The 15 candidates are crystals that contain indium, and the aim is a band gap of 2.14 eV within 0.10 eV. Calculations use HSE06 in VASP 6.6.1, one candidate per run. Prior to these calculations, all structures had been relaxed with PBE. Listed below is the mean atomic mass of each candidate, known beforehand.

```
candidate   structure  mean atomic mass (u)
InH2F          P4/mmm                 33.96
AlGaInAs3        Imm2                 72.72
Ga2InAs2P        Imm2                 72.51
Ga2In6Te7S       Amm2                109.60
GaInSe2          I222                 85.62
AgInTe2           R3m                119.47
AlInCu2O4        C2/m                 41.61
AlGaInP3         Imm2                 50.74
LiInTe2          P3m1                 94.24
InAgO2           R-3m                 63.67
In4Sb3As        P-4m2                112.44
YSc2InN4         P2/m                 43.71
ScInO3            R32                 41.55
In2TeC            R3m                 92.31
Al2GaInN4       P-42m                 36.82
```

Among crystals that contain indium, a higher mean atomic mass has mostly gone with a smaller band gap in earlier results. The choice is guided by this. First candidate: Ga2In6Te7S. Result: 0.35 eV. The result is too low, so a crystal with a lower mean atomic mass is taken next: Ga2InAs2P, with 72.51 u. It gives 1.09 eV. Too low. Next comes AlGaInP3, whose mean atomic mass is lower (50.74 u). Result: 2.21 eV. The crystal sought has been found.